The question is at which biaxial strain in the (010) plane the band gap of SnSiO4 (C2) reaches 4.202 eV, within 0.001 eV. We answer it with HSE06@PBE calculations in GPAW. The crystal structures were relaxed beforehand with PBE, a different method from the one used here. The available runs are at -2.4, -1.2, 0, +1.2 and +2.4 % only.

We start at 0 % and get 4.133 eV.

Too low, and with a single point the direction is unclear. A second run at −1.2 % gives 4.202 eV.

That is within the tolerance, so the search stops here.